Finding the pressure that gives GaCu2Ir (Heusler) the right density

The question is which pressure gives GaCu2Ir (Heusler) a density of 12.910 g/cm³, within a tolerance of 0.050 g/cm³. Each step is a calculation with PBEsol, carried out in VASP 6.6.1. Runs are available at 0, 5, 10, 15 and 20 GPa and at no other settings.

To begin with, a run at 0 GPa gives 12.627 g/cm³. So far the result is too low. Physics offers a guide here: pressure raises the density. Following that hint, the next run uses 10 GPa and yields 13.206 g/cm³. On a linear estimate, the target lies at about 4.9 GPa. The nearest setting that can be used is 5 GPa, and it gives 12.928 g/cm³. This is within the tolerance of the target value, so no further runs are needed.